A value of the biaxial strain in the (0001) plane is sought for which ZrHf2Se2S4 (P3m1) has a band gap of 0.17 eV, within 0.01 eV. The band gap is calculated with LDA using SIESTA 5.4.2. The geometries used here had been relaxed with PBE+D3(BJ). No settings other than -1, -0.5, 0, +0.5 and +1 % are available for runs.

The search is begun at +1 %, where 0.47 eV is found. At the outermost setting used in the first run, the value came out too high, which leaves only the settings on one side. Of these, 0 % is taken next and gives 0.32 eV.

The last two runs, joined by a straight line, put the target at roughly −1.00 %. The run is made at −1 %, the nearest available setting, and gives 0.17 eV. Agreement with the target within the tolerance is reached, and the search is closed, three runs having been made.

The calculations referred to above are collected in the table that follows, listed in sequence.

```
strain (%)  band gap (eV)
1                    0.47
0                    0.32
−1                   0.17
```